The task is to find, among 9 crystals that contain scandium, a crystal with a density of 4.777 g/cm³, within 0.300 g/cm³. Candidates are calculated one after another with PBEsol in GPAW 26.7.0.

The table below lists the candidates together with their mean atomic mass, which is already known.

```
candidate          mean atomic mass (u)
Sc2TiB6 (R-3m)                       23
ScTiC2 (R-3m)                        29
ScTaPd6 (P4/mmm)                    108
ScNbO4 (P-4m2)                       34
La2YScO6 (P4/mmm)                    51
ScHfIr4 (F-43m)                     165
Rb2KScF6 (I4/m)                      37
ScNbN2Cl2 (P-6m2)                    39
ScCrFeCoO6 (R3)                      31
```

For crystals that contain scandium, earlier results indicate that a higher mean atomic mass mostly goes with a higher density, and the choice of candidates is guided by this. For ScNbO4, taken first, the result is 5.391 g/cm³. The result exceeds the target. The next candidate therefore has a lower mean atomic mass: ScCrFeCoO6 (31 u), which gives 5.230 g/cm³. Since the value lies above the target, ScTiC2 follows, with its lower mean atomic mass of 29 u. It yields 4.390 g/cm³. The search is therefore concluded without a crystal that meets the target of 4.777 g/cm³. On the evidence collected and by the search rule, the mean atomic mass of the wanted crystal should lie between 29 u and 31 u. No candidate that has not yet been computed lies in this range. Of the crystals examined, ScTiC2 came closest, with 4.390 g/cm³.